The biaxial strain in the (001) plane at which CsAgO (I4/mmm) reaches a target band gap

Runs with PBE in the unnamed plane-wave code are used to determine the biaxial strain in the (001) plane at which CsAgO (I4/mmm) has a band gap of 1.55 eV, within 0.01 eV. Calculations are available only at -2, -1, 0, +1 and +2 %.

The first run, at +2 %, gives 1.36 eV. With the first result too low at an end of the range, only one side of the settings was left to try. Setting +1 % came next and yielded 1.41 eV. A linear estimate from the last two runs puts the target at roughly -1.8 %. The closest setting available is -2 %, and it gives 1.57 eV.

The results at -2 % and +1 % bracket the target. A run at 0 %, which lies between them, gives 1.46 eV. The target lies between the results at -2 % and 0 %, so the next run is at -1 %, between the two. It gives 1.51 eV. The search ends without a match. Settings -2 % and -1 % are neighbours whose results bracket 1.55 eV, yet both fall outside the tolerance. Of the two, -2 % comes closest at 1.57 eV. Linear interpolation puts the target at roughly -1.7 %.